**Adjusting biaxial strain in the (111) plane to reach a target density in Ti3AlN (Pm-3m)**

At which biaxial strain in the (111) plane does Ti3AlN (Pm-3m) have a density of 4.36 g/cm³, to within 0.01 g/cm³? Calculations with SCAN+rVV10 in VASP are used to answer this. For now, the runs are limited to the settings -3, -1.5, 0, +1.5 and +3 %.

The search begins at +3 %, which gives 4.29 g/cm³.

At present the value is too low. Physics tells us that stretching a crystal usually lowers its density, so 0 % comes next. Its result is 4.41 g/cm³.

Next, +1.5 % is chosen as the setting nearest to +1.2 %, where a straight line through the last two runs meets the target. It gives 4.36 g/cm³.

Here the result falls within the tolerance around the target 4.36 g/cm³, and the search ends.